# Tuning the mean nearest-neighbour distance of BiIO (single layer) by biaxial strain in its plane

This section asks which biaxial strain in its plane gives BiIO (single layer) a mean nearest-neighbour distance of 2.694 Å, within 0.002 Å, and answers it with PBEsol calculations in GPAW. Calculations can be done at 0, +0.75, +1.5 and +2.25 % and at no other setting.

The first value, obtained at +2.25 %, is 2.697 Å. It is known that stretching a crystal usually moves its atoms apart. With the current value too high, the search continues at +1.5 %, which yields 2.689 Å. The neighbouring settings +1.5 % and +2.25 % give results on either side of 2.694 Å, but neither lies within the tolerance. The closer of the two is +2.25 %, with 2.697 Å. A straight line between the two results reaches 2.694 Å at about +1.97 %.